The aim here is to find the strain along [1-100] under uniaxial stress at which WMo3N4 (P-3m1) has a mean nearest-neighbour distance of 2.1676 Å, give or take 0.0005 Å. Each run uses PET-MAD-S 1.6 in UPET. The available settings are limited to -2, -1, 0, +1 and +2 %.

Run one is at -1 % and comes out at 2.1631 Å.

0 % comes next, because the value is too low and stretching a crystal usually moves its atoms apart. This run gives 2.1673 Å. This result is within tolerance, and the search is done.